The task is to find the share of Pt replaced by Rh at which Pt (fcc) has a mean nearest-neighbour distance of 2.694 Å, to within 0.005 Å. Each run uses PET-OMAD-S in UPET. Runs can only be done at 0, 25, 50, 75 and 100 %. Nothing in between is available.

At 0 %, the first calculation yields 2.768 Å. With the first run at an extreme setting giving too high a value, there was only one way to go, and 25 % was run next, giving 2.744 Å. From a linear estimate through the last two points, the target lies near 77 %. The closest available setting, 75 %, yields 2.695 Å. That is close enough to the target of 2.694 Å, so the search stops here after three runs.

The following table summarizes every run so far, in chronological order.

| share replaced (%) | mean nearest-neighbour distance (Å) |
|---|---|
| 0 | 2.768 |
| 25 | 2.744 |
| 75 | 2.695 |